Which of 11 crystals that contain germanium reaches a longitudinal speed of sound of 9.525 km/s, within 0.200 km/s? To answer this, I computed the longitudinal speed of sound of one candidate at a time with PBEsol in VASP. The following table gives the previously calculated mean nearest-neighbour distance for each candidate.

```
candidate,structure,mean nearest-neighbour distance (Å)
SiGeO4,Cmmm,1.8093
Ca3GeN,Pm-3m,2.5780
GeSn,NiAs type,2.8760
Co3PdSi3Ge,R3,2.3428
Si2GeSnO8,Cmm2,1.8189
NbGe2,I4/mmm,2.7520
Ge3SnTe4,R-3m,2.9812
SiGe2SnO8,P2,1.8462
Zr3Ge3N8,R-3m,2.0418
V4Co4SiGe3,P-43m,2.3396
MgCdGe2O6,R3,1.9327
```

The choice of candidates was guided by earlier results for crystals that contain germanium, in which a larger mean nearest-neighbour distance was mostly accompanied by a lower longitudinal speed of sound.

I started the search with Ge3SnTe4, whose longitudinal speed of sound came out as 4.034 km/s. The value falls short of the target. I therefore chose a candidate with a smaller mean nearest-neighbour distance, namely SiGeO4 (1.8093 Å), and obtained 9.592 km/s. This agrees with 9.525 km/s within the tolerance, so no further candidates needed to be examined.